Tuning the volume per atom of TiPbSO2 (Pmm2) by pressure

Target: a volume per atom of 14.31 Å³ for TiPbSO2 (Pmm2), within 0.08 Å³. Calculations with PBEsol in GPAW 26.7.0 search over pressure. Runs can be made at 0, 3, 6 and 9 GPa and at no other settings.

At 0 GPa, the result is 15.90 Å³. The value so far is too high. Since pressure lowers the volume per atom, the next run uses 6 GPa, which gives 14.66 Å³. On a straight line through the last two points, the target lies at about 7.7 GPa. A run at the nearest setting, 9 GPa, gives 14.31 Å³. That meets the target of 14.31 Å³ within tolerance. The search stops here, after three runs.